This section concerns the pressure needed for the density of AgW (CsCl type) to reach 15.213 g/cm³, within a tolerance of 0.040 g/cm³. I ran r2SCAN calculations in VASP 6.6.1 at successive settings. Calculations can be carried out only at the following settings: 0, 3, 6, 9 and 12 GPa.

I started the search at 0 GPa, which gave 14.813 g/cm³. It is known that pressure raises the density. As my value so far was too low, I moved to 3 GPa, where the calculation gave 15.012 g/cm³. A straight line through the last two runs reaches the target at about 6.0 GPa. The nearest available setting is 6 GPa, which gave 15.201 g/cm³. With this value inside the tolerance, I stopped the search after three runs in total.